### Screening crystals that contain silver by density of states near the Fermi level

The task is to pick from 11 crystals that contain silver the one whose density of states near the Fermi level is 0.23 states/eV per atom, to within 0.01 states/eV per atom. Each candidate in turn is calculated with PBE+SOC, using GPAW. The geometries come from an earlier relaxation with PBEsol. The table gives the known mean atomic mass of each candidate.

| candidate | structure | mean atomic mass (u) |
|---|---|---|
| CuAg2Sn | Pmn2_1 | 99 |
| Lu4Ag2AuPt | R-3m | 163 |
| InAg2Sn | P4/mmm | 112 |
| TiAg | P4/nmm | 78 |
| AgPt3 | Cmmm | 173 |
| Hf2Ag | I4/mmm | 155 |
| Lu4Ag2AuIr | R-3m | 163 |
| Al3Ag | I4/mmm | 47 |
| CaGaAgSb2 | P3m1 | 92 |
| AlAg | WC type | 67 |
| CdCuAg | Imma | 95 |

For crystals that contain silver, earlier results show that a higher mean atomic mass mostly goes with a higher density of states near the Fermi level. This guides the choice.

We start with CuAg2Sn, which gives 0.26 states/eV per atom. Since the value is too high, the next candidate has a lower mean atomic mass. That is CaGaAgSb2, with 92 u. Its result is 0.28 states/eV per atom. The rule of thumb failed for CaGaAgSb2. Its result is further from the target, so mean atomic mass is not the whole story. The search continues. We need to come down, so we choose AlAg, whose mean atomic mass is lower, at 67 u. This gives 0.24 states/eV per atom. So this crystal is the one. The search took three runs.